Our question is which of 9 crystals of four elements has a maximum zone-centre phonon frequency without LO shift of 766 cm⁻¹, allowing a tolerance of 20 cm⁻¹. We calculate the maximum zone-centre phonon frequency without LO shift with r2SCAN in the unnamed plane-wave code, one candidate after another.

Before we start, it helps to look at what earlier calculations tell us. The following table gives the mean nearest-neighbour distance for each candidate.

\begin{tabular}{lrr}
\hline
candidate & structure & mean nearest-neighbour distance (Å) \\
\hline
TiPtRuSi2 & I-4m2 & 2.450 \\
SrCdSn2P4 & I-4 & 2.579 \\
MgCu2SnSe4 & I-42m & 2.461 \\
Zn2Hg2TeS3 & P3m1 & 2.458 \\
BaMgSO & Cmcm & 2.317 \\
Zr2HfTiN4 & P4/mmm & 2.251 \\
Ba2TaBiO6 & C2/m & 2.171 \\
CdAg2GeTe4 & I-42m & 2.693 \\
ZnGaCuSe3 & Cm & 2.403 \\
\hline
\end{tabular}

Earlier work on crystals of four elements shows a trend that helps here, since a larger mean nearest-neighbour distance tends to come with a lower maximum zone-centre phonon frequency without LO shift. Following this trend, we can pick the next candidate more sensibly. To get started, we calculate Zr2HfTiN4 and obtain 546 cm⁻¹. That falls short of the target, so we move to a smaller mean nearest-neighbour distance and calculate Ba2TaBiO6 (2.171 Å). The result is 774 cm⁻¹. That is close enough to 766 cm⁻¹, which makes this crystal the one we wanted. We needed two runs to find it.